Which of these 8 point defects in crystals that contain scandium has a maximum gap near the Fermi level of 2.45 eV, to within 0.07 eV? We find out by calculating candidates one after another with PBE in GPAW.

The change in volume per atom for each candidate is already known from earlier calculations:

```
candidate	crystal structure	defect	change in volume (%)
ScAlMgO4	R3m	Sn-doped, +0.5% biaxial strain in the (0001) plane, cell of 28 atoms	2.95
LaScAlBiO6	R3	Sn-doped, cell of 40 atoms	2.94
YScInN3	Imm2	Sn-doped, cell of 30 atoms	-0.17
ScAl3N4	Cm	Hf-doped, cell of 32 atoms	0.79
ScAl5N6	R3	C-doped, cell of 24 atoms	1.09
NaScCl4	Pbcn	Se-doped, cell of 24 atoms	1.04
RbScCdN2	P-4m2	25% Ti	0.74
Sc3PO7	R3m	14.3% F	5.28
```

The choice is guided by earlier results for point defects in crystals that contain scandium, where a larger change in volume per atom usually came with a larger maximum gap near the Fermi level.

1. First up is Sn-doped ScAlMgO4, with a maximum gap near the Fermi level of 2.61 eV.
2. That is too high, so we move to a crystal with a smaller change in volume per atom: Sn-doped LaScAlBiO6, at 2.94 %. It gives 2.40 eV.

This is the crystal we were looking for, so the search stops after two runs.